The goal was to identify which of 11 crystals with the wurtzite structure has a minimum direct gap of 4.0 eV to within 0.1 eV. For this purpose, the minimum direct gap was calculated with PBE in FLEUR, one candidate after another. Prior to these calculations, the crystal structures were relaxed with LDA.

For all candidates, the mean atomic mass is available in advance and is summarized below.

\begin{tabular}{lr}
\hline
candidate & mean atomic mass (u) \\
\hline
ZnTe & 96 \\
LiF & 13 \\
ZnSe & 72 \\
CdTe & 120 \\
SiC & 20 \\
GaN & 42 \\
CdSe & 96 \\
ZnO & 41 \\
SnC & 65 \\
ZnS & 49 \\
MgTe & 76 \\
\hline
\end{tabular}

For crystals with the wurtzite structure, a higher mean atomic mass has mostly been found alongside a smaller minimum direct gap in earlier results, which informed the order in which candidates were examined.

1. The first candidate, LiF, gives a minimum direct gap of 8.2 eV.
2. The value exceeds the target, and we therefore selected MgTe, whose mean atomic mass of 76 u is higher. Its calculation gives 2.6 eV.
3. A straight line through the last two results puts the target at a mean atomic mass of about 60 u. Of the candidates left, SnC comes nearest, with 65 u. It gives 1.1 eV.
4. Unexpectedly in light of the rule of thumb, SnC brings the value further from the target, implying that more than the mean atomic mass is involved. We then continued the search. As the value lies below the target, the search continued with SiC, which has a lower mean atomic mass of 20 u and gives 4.0 eV.

The crystal thus meets the target of 4.0 eV within the tolerance and is the one the search was aimed at.